We look for a minimum direct gap of 5.642 eV, within 0.100 eV, among 8 crystals that contain magnesium. Each candidate gets its own rSCAN calculation in Quantum ESPRESSO. The geometries used here were relaxed with PBEsol first. For guidance, here is the known mean atomic mass of each candidate:

```
candidate   structure  mean atomic mass (u)
MgZnO2           R-3m                 30.42
MgZnO2          P-4m2                 30.42
MgZn2CdS4          Pm                 49.46
MgZnW2O8           P2                 48.78
MgZn2CdO4          Pm                 41.43
Mg4CdS5         I-4m2                 36.99
MgZn4Cd3O8         Pm                 46.94
MgBe2N2         P-3m1                 14.07
```

Among crystals that contain magnesium, those with a higher mean atomic mass mostly have a smaller minimum direct gap. We use this trend to choose the next candidate. The search begins with Mg4CdS5. The result is 3.163 eV. The value falls short. A lower mean atomic mass should help, so MgBe2N2 (14.07 u) is next. It gives 5.696 eV. The result matches the target within the tolerance. The search ends with this crystal after two runs.